We want to find the pressure at which the change in volume per atom of VInSnC (P3m1) comes to -3.175 %, to within 0.100 %, using PBEsol calculations in SIESTA 5.4.2. We can run the calculation at 0.5, 1, 1.5 and 2 GPa, but not at settings between these values.

The search begins at 1.5 GPa, with a result of -2.430 %.
The value is above the target. With only one point we cannot yet see the direction, so the next run was at 2 GPa, giving -3.147 %.
This lies close enough to the target value of -3.175 %, so no further runs are needed.